Our question is this: which strain along [001] under uniaxial stress brings the minimum direct gap of GaInAsP (Pmm2) to 0.933 eV, to within 0.007 eV? To find out, we run calculations with GLLB-SC in GPAW. Keep in mind that the structures were first relaxed with r2SCAN, and only then were the values calculated with another method. One practical point before we go on: calculations can be done only at -3.6, -2.4, -1.2 and 0 %.

For a start, we try 0 %, which gives 0.831 eV.

Here is what we know so far: the first run used the end of the range, and its value is too low. The remaining settings all lie on one side of it. Trying -2.4 % next, we get 0.936 eV.

Good, that lies within the tolerance of the target value. The search ends here.

Interpolating between the runs, the value would be exactly 0.933 eV at about -2.33 %.